## The strain along [001] under uniaxial stress at which Zn2GeSnO6 (C2/m) reaches a given transverse strain

Target: a transverse strain of -0.145 % for Zn2GeSnO6 (C2/m), within 0.030 %. Variable: strain along [001] under uniaxial stress. Method: PBEsol in VASP 6.6.1. The calculations can be done at -2, -1, +1 and +2 % and at no other setting.

A first calculation at -1 % yields 0.140 %. Because a crystal that is stretched in one direction usually shrinks across it and the current value is too high, the next setting to try is +1 %. This yields -0.140 %. The target was -0.145 %. This result is within the tolerance, so the search ends.